Which of 8 crystals of three elements has an effective electron mass of 0.310 mₑ, within 0.020 mₑ? The effective electron mass was calculated with LDA in CP2K, one candidate at a time.

Previous calculations already provide the minimum direct gap for all candidates. They are collected in the table.

| candidate | structure | minimum direct gap (eV) |
|---|---|---|
| Al8P7N | R3m | 0.835 |
| RbSnAs | P6_3mc | 0.436 |
| SiPbC2 | P3m1 | 1.740 |
| MgSiO3 | Pnma | 6.090 |
| Si2GeC | I-42d | 0.484 |
| Zn5Se2S3 | Cm | 1.457 |
| Mo2Se3S | P3m1 | 0.928 |
| AlCuO2 | P6_3/mmc | 2.506 |

The choice is guided by earlier results for crystals of three elements. In these, crystals with a larger minimum direct gap mostly also have a larger effective electron mass. Starting with RbSnAs, the calculated effective electron mass is 0.132 mₑ. Too low, so we looked for a larger minimum direct gap. The choice is SiPbC2, whose minimum direct gap is 1.740 eV, and the result is 0.318 mₑ. This crystal is the one we were looking for, so the search stops here.